Worked solution: matching the maximum zone-centre vibration frequency of CaY2Te4 (P2/m) by choice of share of Te replaced by Se

I want the share of Te replaced by Se at which CaY2Te4 (P2/m) has a maximum zone-centre vibration frequency of 211 cm⁻¹, to within 2 cm⁻¹. To find it, I run PET-OMat-S calculations in UPET. The settings available to me are 0, 25, 50, 75 and 100 %, and nothing in between.

I start at 0 %, which gives 192 cm⁻¹. I began with the setting at the end of the range. The value there is too low, so the remaining candidates all lie on one side, and I continue with 25 %, which gives 201 cm⁻¹. From the last two points, a straight line gives roughly 53 %. The closest setting I can use is 50 %, and it gives 210 cm⁻¹. The result lies within the tolerance, and I end the search.

For reference, here are all the runs described above, in the order they were carried out.

| share replaced (%) | max. vibration at Γ (cm⁻¹) |
|---|---|
| 0 | 192 |
| 25 | 201 |
| 50 | 210 |